This section determines, by r2SCAN calculations in the unnamed plane-wave code, the share of Al replaced by B that brings the lattice parameter a of AlN (wurtzite) to 3.0971 Å within 0.0200 Å. Runs can be performed at 0, 12.5, 50, 75 and 100 %, and at no other setting.

Starting at 75 %, the result is 2.7151 Å. The value falls short of the target, and the direction of the dependence is not yet known. A second run at 100 % gives 2.5440 Å. The linear estimate based on the last two runs is 19 %. At 12.5 %, the nearest setting available, the result is 3.0492 Å. A straight line through the two most recent runs puts the target at roughly 4 %. The next run uses 0 %, the closest possible setting, and yields 3.1068 Å. With this result the target of 3.0971 Å is reached within the tolerance, and the search stops.